Among 9 crystals that contain zinc, we look for one with a Young's modulus of 238.08 GPa, within 7.00 GPa. The Young's modulus is calculated with MACE-MPA-0+D3(BJ) using MACE, for one candidate after another.

We begin with what is already known. Earlier calculations provide the formation energy for every candidate, and these values are collected here.

```
candidate	structure	formation energy (eV/atom)
Zn2Al3GaO8	R-3m	-2.623
ZrZnO3	R3c	-2.698
Mg2Zn4Ga3InO12	Pm	-1.928
Mg3Zn2CdO6	P3m1	-2.114
ZnAlGaO4	Imma	-2.410
La2ZnSiO6	P4/mmm	-2.986
Zn4Sn4SbP7	P1	-0.131
ZnHg2Te2S	P3m1	-0.176
Zn5Te3Se2	Cm	-0.491
```

For crystals that contain zinc, a higher formation energy has mostly gone together with a lower Young's modulus in earlier results. We use this to decide which candidate to try. Our first choice is Zn5Te3Se2, and its Young's modulus turns out to be 57.92 GPa. That is too low, so the next candidate should have a lower formation energy: La2ZnSiO6, at -2.986 eV/atom. It gives 239.67 GPa. This matches the target within the tolerance, so this crystal is the one we were looking for.